We search among 9 crystals that contain calcium for one with a maximum atomic spin moment of 3.356 μB within 0.100 μB, computing one candidate at a time with PBE in CP2K. We take the crystal structures as relaxed with PBEsol and do not relax them again.

For each candidate, the density of states near the Fermi level is known from earlier calculations. The table lists these values.

<table>
<tr><th>candidate</th><th>structure</th><th>DOS within 0.2 eV of the Fermi level (states/eV per atom)</th></tr>
<tr><td>SrCaHfIrO6</td><td>I-4</td><td>0.41</td></tr>
<tr><td>CaHfFe2O6</td><td>R32</td><td>0.45</td></tr>
<tr><td>CaMnFeP2</td><td>I-4m2</td><td>0.71</td></tr>
<tr><td>CaFeO2</td><td>P4/mmm</td><td>0.43</td></tr>
<tr><td>SrCaRu2O6</td><td>I-42m</td><td>1.05</td></tr>
<tr><td>SrCaMn2O5</td><td>Pmmm</td><td>0.11</td></tr>
<tr><td>CaMnSi</td><td>P4/nmm</td><td>0.71</td></tr>
<tr><td>CaTiAsBr</td><td>Pmm2</td><td>0.62</td></tr>
<tr><td>CaRu2PbO6</td><td>R3m</td><td>1.04</td></tr>
</table>

Among crystals that contain calcium, a higher density of states near the Fermi level has mostly gone together with a smaller maximum atomic spin moment in earlier results, and the search makes use of this.

1. Candidate one is CaTiAsBr, which yields 2.175 μB.
2. Since the result is too low, we go to a lower density of states near the Fermi level: SrCaHfIrO6, at 0.41 states/eV per atom, gives 0.567 μB.
3. For SrCaHfIrO6 the value moves the wrong way. The density of states near the Fermi level guides the search only in part, and we continue. To raise the result, we pick SrCaMn2O5, whose density of states near the Fermi level is lower at 0.11 states/eV per atom. The calculation gives 3.287 μB.

With its value inside the tolerance around the target of 3.356 μB, this crystal completes the search after three runs.